Here we ask which of 12 crystals of space group Fmm2 comes within 0.05 μB of a maximum atomic spin moment of 1.90 μB. Calculations with PBE in GPAW are run for one candidate after another. For each candidate, the density of states near the Fermi level is already known from earlier calculations. The values are collected in the following table.

```
candidate,DOS within 0.2 eV of the Fermi level (states/eV per atom)
NiAu2Pd2Pt3,1.317
Fe2NiPtB2,0.703
Fe2CoNiB2,0.929
CoNi3B2,0.719
Co3NiB2,1.197
Fe2NiPdB2,0.696
Fe2NiRuB2,0.798
FeCoNi2B2,0.894
MnFe2NiB2,0.607
CoNi2PtB2,0.633
MnCoNi2B2,0.855
FeNi3B2,0.804
```

When choosing among crystals of space group Fmm2, it helps that a higher density of states near the Fermi level has mostly gone with a smaller maximum atomic spin moment in earlier results for such crystals. We let this guide the search.

The first candidate is FeCoNi2B2, and its maximum atomic spin moment comes out at 2.09 μB. The value lies above the target, so we turn to Fe2CoNiB2, whose density of states near the Fermi level of 0.929 states/eV per atom is higher. It comes out at 1.90 μB. This crystal matches the target of 1.90 μB, so the search ends after two runs.